At which biaxial strain in the (001) plane does the volume per atom of NiPdSiGe (Pmn2_1) reach 13.788 Å³, within 0.020 Å³? We answer this with PBEsol calculations in GPAW 26.7.0. Runs can be carried out only at -3, -2, -1 and 0 %, with no intermediate settings.

At 0 %, the initial calculation yields 13.929 Å³.

-1 % is chosen next because the value is too high and stretching a crystal usually gives it more volume. This run gives 13.801 Å³. This lies within the tolerance, and the search ends after two runs.